We look for the share of Al replaced by B that brings the mean nearest-neighbour distance of AlN (wurtzite) to 1.6482 Å within 0.0200 Å, using PBEsol in Quantum ESPRESSO. Only 0, 25, 50, 75 and 100 % are available as settings for the runs.

At 25 %, the first calculation yields 1.6998 Å.

The result lies above the target. To find the direction, we run at 50 %, which yields 1.6571 Å.

That is close enough to the target 1.6482 Å, and the search ends. It takes two runs in total.